At which share of Br replaced by Cl does the lattice parameter a of CsPbBr3 (Pnma) come to 9.186 Å, within 0.002 Å? The question is addressed by calculations with PBEsol, carried out in GPAW 26.7.0. Runs can be carried out at 0, 8.3, 66.7, 91.7 and 100 %, and at no other settings.

Starting at 8.3 %, the calculation returns 9.655 Å.

With the result above the target and no direction yet known, a second run at 0 % is needed. It gives 9.690 Å.

Because the last change led away from the target, the next setting, 66.7 %, lies on the other side. It gives 9.322 Å.

From a straight line through the latest two points, the target is expected at about 91.3 %. The next run therefore uses 91.7 %, the closest available setting, and yields 9.190 Å.

Further along in the same direction, at 100 %, the calculation gives 9.185 Å, as the previous step was too short.

The result is close enough to the target value of 9.186 Å, so the search ends after five runs.

Between the runs, interpolation gives about 98.34 % as the setting for exactly 9.186 Å.